Which of 10 crystals of space group P3m1 has a maximum zone-centre phonon frequency without LO shift of 565 cm⁻¹, within 10 cm⁻¹? To find out, we calculate the maximum zone-centre phonon frequency without LO shift with PBEsol in VASP 6.6.1 for one candidate after another. We already have the bulk modulus of every candidate from earlier calculations. These values are:

| candidate | bulk modulus (GPa) |
|---|---|
| YScIn2N4 | 117.83 |
| AlGa2N3 | 192.94 |
| TaMoN2 | 261.46 |
| Al3AsPN | 94.15 |
| Ga3P2N | 98.86 |
| Al2Ga4Sb3As3 | 59.67 |
| NbGaN2 | 191.09 |
| Ga2InP3 | 76.46 |
| AlGa3SbAs3 | 62.83 |
| Si5C | 102.21 |

Among crystals of space group P3m1, a higher bulk modulus has mostly gone with a higher maximum zone-centre phonon frequency without LO shift in earlier results. We use this to pick the next candidate.

First we calculate YScIn2N4, which gives 625 cm⁻¹.

Since the result exceeds the target, the next choice is Ga3P2N, whose bulk modulus of 98.86 GPa is lower. It yields 570 cm⁻¹.

This is the crystal we were looking for, and the search ends here.